Our aim is to tune the biaxial strain in the (001) plane until the in-plane stress of Al2In3P5 (I-4m2) equals 0.89 GPa within 0.20 GPa, with every step computed using PBEsol in VASP 6.6.1. The calculations, however, can only be carried out at -2, -1, +1 and +2 %, and at no other settings.

The first run, at +2 %, gives 1.90 GPa.

The result up to this point is too high. It is known that more stretching needs more tensile stress, so the setting has to be shifted accordingly, and with +1 % the calculation gives 0.98 GPa.

This lies within the tolerance of the target, so the search ends here.